Locating a target ionisation energy among films with (001) faces that contain silicon

Which of 13 films with (001) faces that contain silicon has an ionisation energy of 5.16 eV, within 0.20 eV, was determined by calculating the ionisation energy of the candidates one by one with PBEsol in GPAW. Earlier calculations provide the band gap for every candidate. These values are given below.

```
candidate      crystal structure                              film  band gap (eV)
Al4SiO8(001)                C2/m                             7.4 Å            2.4
SiGe2H(001)                    –  10 Å, H-capped, H at the surface            0.9
CaMgSi(001)                 Pnma                             4.1 Å            0.5
SiGe4(001)                  C2/m                   8.5 Å, H-capped            1.3
SiGeSn(001)                 C2/m                  10.7 Å, H-capped            0.2
SiGeO4(001)                   C2                             6.3 Å            2.9
Si2GeN4(001)              P2_1/m                            13.6 Å            3.2
Si2Ge(001)                  C2/m                  10.0 Å, H-capped            1.2
Al2Si2O7(001)               C2/c                            13.2 Å            4.8
SiN2(001)                   Pa-3                            11.1 Å            3.3
SiO2(001)               P4_12_12                            15.8 Å            3.8
SiGe2(001)                  C2/c                   6.5 Å, H-capped            1.1
Si(001)                     C2/m                   4.7 Å, H-capped            1.7
```

Candidates were selected with the help of earlier results for films with (001) faces that contain silicon, which show that a larger band gap mostly coincides with a higher ionisation energy.

The first candidate was Al2Si2O7(001), for which an ionisation energy of 6.89 eV was obtained.

Since the value exceeded the target, SiN2(001), with a smaller band gap of 3.3 eV, was calculated next, yielding 5.86 eV.

A straight line through the last two results put the target at a band gap of about 2.3 eV. Of the candidates left, Al4SiO8(001) came nearest, at 2.4 eV, and gave 6.61 eV.

With Al4SiO8(001), the result departed from the target despite the rule of thumb, so the band gap is evidently not decisive on its own. The search was then continued. As the value was too high, SiGe2(001) was taken next because of its smaller band gap of 1.1 eV. A value of 4.68 eV was obtained.

Fitting a straight line to the last two results pointed to a band gap of about 1.4 eV. Next was SiGe4(001), with 1.3 eV, the nearest available. Result: 4.80 eV.

As the value was too low, Si(001) was taken next because of its larger band gap of 1.7 eV. A value of 5.22 eV was obtained.

This crystal matches the target of 5.16 eV within the tolerance and was accordingly taken as the result of the search.